### Biaxial strain in its plane as a control on the electron affinity of SnSb2Te4 (single layer)

Which biaxial strain in its plane gives SnSb2Te4 (single layer) an electron affinity of 4.3 eV, within 0.1 eV, is the question here, and calculations with HSE06 in VASP settle it. Before these calculations, the crystal structures had been relaxed with PBE. Only the settings -1.2, 0, +1.2 and +2.4 % enter the calculations, so the answer must come from among them.

We begin at +1.2 % and obtain 4.5 eV. We need a second point to find the direction, as the result is too high. At −1.2 %, the calculation yields 4.1 eV.

The linear estimate from the last two runs points to about 0.0 %. We run the nearest available setting, 0 %, and obtain 4.3 eV. This is within the tolerance of the target value, so the search ends.